Screening films that contain gold for a prescribed electron affinity

We search 12 films that contain gold for an electron affinity of 2.9 eV, allowing a tolerance of 0.1 eV. Each candidate is treated individually with Quantum ESPRESSO 7.5 at the PBEsol level. Previously calculated values of the band gap are available for all candidates and are reported in the table that follows.

```
candidate,crystal structure,film,band gap (eV)
Cs2AgAuCl4(001),–,"11 Å, Au at the surface",1.5
InAuSe2(11-20),R3m,4.3 Å,1.8
AgAuSe2(010),–,"8 Å, Ag at the surface",0.2
AlAuS3(010),Cc,22.5 Å,0.3
RbAuO2(100),Cmcm,7.1 Å,0.8
In2CuAuO4(010),C2/m,8.3 Å,0.2
YAuO2(10-10),P6_3/mmc,9.2 Å,2.6
GaAuTeSe(11-20),R3m,8.6 Å,0.9
Cu3AuO2(0001),R-3m,5.8 Å,0.4
AlAuO2(11-20),R-3m,5.8 Å,0.8
AuBiO3(010),Ama2,19.8 Å,0.7
GaAuO3(010),Cc,6.3 Å,1.5
```

As earlier results for films that contain gold show, candidates whose band gap is larger usually have an electron affinity that is smaller. The search is steered by this trend. Calculation of the electron affinity of GaAuO3(010), the first candidate, gives 5.0 eV. This result is too high, so a crystal with a larger band gap is chosen next: YAuO2(10-10), with a band gap of 2.6 eV. It gives 2.8 eV. This identifies the crystal sought, and no further candidates need to be examined.